This search goes through 10 crystals of space group R3m that contain tin one at a time, calculating the mean nearest-neighbour distance with PET-MAD-S 1.6 in UPET, until one reaches 2.387 Å within 0.020 Å. Known values of mean atomic mass for all candidates:

| candidate | mean atomic mass (u) |
|---|---|
| ZrSi8SnC10 | 27.74 |
| Cd2SnPb2Te5 | 139.59 |
| Sn2Pb2SeS3 | 103.37 |
| Ge2SnPb5C2 | 132.40 |
| ZnSnBi2 | 150.51 |
| CdSnS2 | 73.81 |
| Si6GeSn | 44.98 |
| Si4GeSn3 | 67.64 |
| Si4Ge7Sn3 | 69.78 |
| Si5Ge3Sn2 | 59.57 |

The choice is steered by earlier results for crystals of space group R3m that contain tin, in which mean atomic mass and mean nearest-neighbour distance mostly rise together, a higher mean atomic mass going with a larger mean nearest-neighbour distance.

A first run on ZnSnBi2 returns a mean nearest-neighbour distance of 2.791 Å.

Since that is too high, CdSnS2 is run next for its lower mean atomic mass (73.81 u). It gives 2.593 Å.

Too high. Moving to a lower mean atomic mass, we try Si6GeSn (44.98 u), which gives 2.408 Å.

A straight line through the last two results puts the target at a mean atomic mass of about 41.71 u. Of those left, ZrSi8SnC10 (27.74 u) is nearest, and it gives 1.907 Å.

Stopping here. The target was 2.387 Å, and the results together with the guiding rule put the mean atomic mass between 27.74 u and 44.98 u. No candidate still to be tried falls within that window. The nearest we got was Si6GeSn's value of 2.408 Å.